To find which of 12 crystals of space group Fm-3m had an elastic constant C44 of 62.5 GPa (tolerance 5.0 GPa), I calculated the elastic constant C44 candidate by candidate using UPET 0.3.1 with PET-MAD-S 1.6.

Earlier calculations had given the formation energy for every candidate, listed below.

```json
[
  {"candidate": "LuYCl6", "formation energy (eV/atom)": -2.54},
  {"candidate": "Y6GaInC2", "formation energy (eV/atom)": -0.68},
  {"candidate": "Cs2CdPbBr6", "formation energy (eV/atom)": -1.60},
  {"candidate": "InW3", "formation energy (eV/atom)": 0.59},
  {"candidate": "Cs2CdPbF6", "formation energy (eV/atom)": -2.74},
  {"candidate": "Cs2InCuI6", "formation energy (eV/atom)": -1.14},
  {"candidate": "Ca3Al", "formation energy (eV/atom)": -0.07},
  {"candidate": "Cs2CdPbI6", "formation energy (eV/atom)": -1.30},
  {"candidate": "Cs2CdPbCl6", "formation energy (eV/atom)": -1.80},
  {"candidate": "Cs2SBrF6", "formation energy (eV/atom)": -2.01},
  {"candidate": "Rh7Sn", "formation energy (eV/atom)": -0.12},
  {"candidate": "Cs2NaLaCl6", "formation energy (eV/atom)": -2.49}
]
```

Among crystals of space group Fm-3m, earlier results showed formation energy and elastic constant C44 mostly rising together: a higher formation energy usually meant a higher elastic constant C44. This guided the choice.

My first pick was Cs2CdPbBr6, with a result of 7.4 GPa.

The result fell short, so the next pick was Rh7Sn, which has a higher formation energy (−0.12 eV/atom). That gave 146.8 GPa.

The last two points, on a straight line, pointed to a formation energy of about −1.02 eV/atom. Among the remaining crystals, Cs2InCuI6 with −1.14 eV/atom was closest. It gave 12.8 GPa.

From a linear estimate based on the last two results, the target corresponded to a formation energy of roughly −0.76 eV/atom. The closest remaining candidate was Y6GaInC2, at −0.68 eV/atom, which gave 60.4 GPa.

The result was within the tolerance, so the search among the crystals ended here after four runs.